Among 13 crystals that contain nickel, we look for a maximum zone-centre phonon frequency without LO shift of 238.52 cm⁻¹ within 8.00 cm⁻¹, running r2SCAN calculations in the unnamed plane-wave code for one candidate at a time.

The table shows the volume per atom of every candidate, taken from earlier calculations.

```
candidate,volume per atom (Å³)
Ni2AgSn (Heusler),14.34
InNi2Cu (I4/mmm),12.90
NiSi (Pnma),11.90
NiCuPd4Sn2 (Pmmm),15.11
AlNi4Ge3 (Im-3m),12.25
Al4CoNi3 (P4/mmm),11.71
GaNi4Ge3 (Im-3m),12.40
NiAgAu2 (F-43m),15.82
ZnNi (CsCl type),11.56
InNi4Ge3 (Im-3m),13.28
SrTiNiAs2 (I-4m2),20.31
NiCu2 (fluorite),13.17
MnNiSn (P6_3/mmc),15.28
```

Earlier results for crystals that contain nickel show that those with a larger volume per atom mostly have a lower maximum zone-centre phonon frequency without LO shift, and this guides the choice. For NiCu2, the first candidate, we get 265.96 cm⁻¹. The last value lies above the target, so the next candidate needs a larger volume per atom. We choose Ni2AgSn (14.34 Å³), which gives 204.23 cm⁻¹. By linear estimate from the last two results, the target lies near a volume per atom of 13.69 Å³. The closest remaining candidate, InNi4Ge3 at 13.28 Å³, gives 241.57 cm⁻¹. This crystal meets the criterion, and the search closes.